## Screening single layers that contain bromine for a wanted electron affinity

Goal: among 11 single layers that contain bromine, find one whose electron affinity is 4.4 eV, allowing 0.1 eV either way. We run PW91 in GPAW for one candidate at a time.

From previous calculations, we already know the band gap of every candidate. They are listed below.

| candidate | band gap (eV) |
|---|---|
| Mg3BrCl5 | 5.590 |
| Mg2PbBr6 | 3.397 |
| CrSBr | 0.510 |
| Mg3Br5Cl | 4.851 |
| Mg2SnBr6 | 2.980 |
| Mg2GeBr6 | 3.129 |
| MgBr2 | 4.776 |
| Mg3Br4Cl2 | 5.084 |
| BiSBr | 1.696 |
| GaSBr | 1.474 |
| SnBr2 | 2.169 |

Among single layers that contain bromine, a larger band gap has mostly gone together with a smaller electron affinity in earlier results, which helps guide the choice here. We start with CrSBr, which gives 5.4 eV. That is too high. The next candidate, SnBr2, has a larger band gap (2.169 eV) and gives 4.4 eV. This crystal meets the target of 4.4 eV within the tolerance, and the search ends.